We go through 10 chlorine-doped crystals one at a time, computing the change in volume per atom with r2SCAN in the unnamed plane-wave code, until one lands within 0.09 % of 2.20 %. The table lists the distance to the site's neighbours of every candidate, taken from earlier calculations.

```
candidate  crystal structure                      defect  mean distance to neighbours (Å)
SnO2                P4_2/mnm  Cl-doped, cell of 48 atoms                            2.433
Ga2Se3                I4_1md  Cl-doped, cell of 40 atoms                            2.560
YScSiO5                   C2  Cl-doped, cell of 32 atoms                            2.134
HfCu2Se3                C2/m  Cl-doped, cell of 24 atoms                            2.885
PbSe               rock salt  Cl-doped, cell of 32 atoms                            3.185
Mg2SeS                   R3m  Cl-doped, cell of 32 atoms                            2.637
CdGeP2                 I-42d  Cl-doped, cell of 32 atoms                            2.768
Ti3Se4                P6_3/m  Cl-doped, cell of 28 atoms                            2.597
ZrTa4C5                 R-3m  Cl-doped, cell of 40 atoms                            2.517
InCuSe2                I-42d  Cl-doped, cell of 32 atoms                            2.822
```

Within chlorine-doped crystals, earlier results show that a larger distance to the site's neighbours mostly means a smaller change in volume per atom. The search relies on this rule for these crystals only.

First candidate: Cl-doped Ga2Se3. Its change in volume per atom comes out at 0.19 %. Too low. We pick Cl-doped SnO2 with a smaller distance to the site's neighbours of 2.433 Å and obtain 3.24 %. The linear estimate from the last two results points to a distance to the site's neighbours near 2.476 Å. The closest remaining candidate is Cl-doped ZrTa4C5, at 2.517 Å. Result: 2.21 %. That settles it. This crystal is the one sought, found after three runs.